Share of O replaced by F and the maximum atomic spin moment of NbVO4 (Imm2)

The target was a maximum atomic spin moment of 1.64 μB, within 0.04 μB, for NbVO4 (Imm2), to be reached by choosing the share of O replaced by F. The calculations were done with vdW-DF-cx in SIESTA 5.4.2. The structures used here had first been relaxed with PBEsol. Runs were possible only at 0, 6.25, 12.5 and 25 %.

At 25 %, the first result was 2.29 μB. Because the first run had already used an extreme setting and its value was too high, the search could only move in one direction. The next run used 12.5 %, which gave 1.84 μB. From the last two runs, a linear estimate placed the target near 6.9 %. The closest setting that could be used was 6.25 %, where the value was 1.66 μB. The result matched the target of 1.64 μB within the tolerance, and no further runs were made.